At which pressure does MgSe (rock salt) reach a band gap of 2.52 eV, within 0.01 eV? This is answered with r2SCAN calculations in the unnamed code. Only the settings -2, -1, 0, 0.3, 0.7, 1.5, 3, 5, 7.5 and 10 GPa are available for calculation.

Run 1 is at 0 GPa and gives 2.48 eV.

Too low a value results. A second run at 1.5 GPa is made to find the direction and gives 2.52 eV.

This result matches the target of 2.52 eV within the tolerance. The search ends here, after two runs.